Which of 11 crystals of three elements has a band gap of 0.853 eV, within 0.100 eV? To answer this, candidates are calculated one after another with revPBE+D3(BJ) in CP2K 2026.2.

The mean atomic mass is already known for each candidate and is listed in the table below.

```
candidate  structure  mean atomic mass (u)
Ga2AsN         P-4m2                 57.09
CuAuSb2        P-3m1                126.01
BaSeO4         F-43m                 46.72
SiGe5N8           Pm                 35.95
CaAl2Ge2       P-3m1                 47.86
SrAg2As2      P4/nmm                 90.64
GaIn3P4        P-43m                 67.26
AlIn2Sb3        P3m1                103.65
AlGaO3           R3c                 28.94
AlInO3           R3c                 37.96
Cd4SeS3        P-43m                 78.10
```

Earlier results for crystals of three elements show that those with a higher mean atomic mass mostly have a smaller band gap. This was used to guide the choice of the next candidate.

The first candidate is BaSeO4, and its band gap comes out as 3.306 eV. The value lies above the target. The next candidate, AlIn2Sb3, has a higher mean atomic mass of 103.65 u and gives 0.276 eV. A straight line through the last two results puts the target at a mean atomic mass of about 92.81 u. Of the remaining candidates, SrAg2As2 comes nearest (90.64 u), and it gives 0.000 eV. Against the rule of thumb, SrAg2As2 gives a result further from the target. The mean atomic mass alone therefore does not decide the outcome, and the search goes on. Since the value is too low, the next candidate is GaIn3P4, with a lower mean atomic mass of 67.26 u. Its result is 0.904 eV. This is within the tolerance, and the search ended after four runs with this crystal.